### Finding a target maximum zone-centre phonon frequency without LO shift among crystals of two elements

Which of 11 crystals of two elements has a maximum zone-centre phonon frequency without LO shift of 262 cm⁻¹, within 6 cm⁻¹? The maximum zone-centre phonon frequency without LO shift is calculated with PBEsol in VASP, one candidate at a time. Earlier calculations provide the volume per atom for each candidate, as listed in the table.

| candidate | structure | volume per atom (Å³) |
|---|---|---|
| LiF | wurtzite | 10.0 |
| Ag3As | Pmm2 | 17.1 |
| FeRh | CsCl type | 13.0 |
| AlCu3 | P4/mmm | 12.0 |
| ScPt3 | Cu3Au type | 15.4 |
| SrCa | P4/mmm | 46.3 |
| ZrRu | CsCl type | 16.9 |
| AlNi | CsCl type | 11.7 |
| TaNi2 | I4/mmm | 12.8 |
| YSc | WC type | 27.3 |
| TiMo3 | Cmmm | 15.4 |

The choice follows a trend seen in earlier results for crystals of two elements. Those with a larger volume per atom mostly have a lower maximum zone-centre phonon frequency without LO shift. The first candidate is AlNi. Its maximum zone-centre phonon frequency without LO shift comes out at 303 cm⁻¹. Too high. The next candidate should have a larger volume per atom. TiMo3, at 15.4 Å³, gives 260 cm⁻¹. This is the crystal that was sought.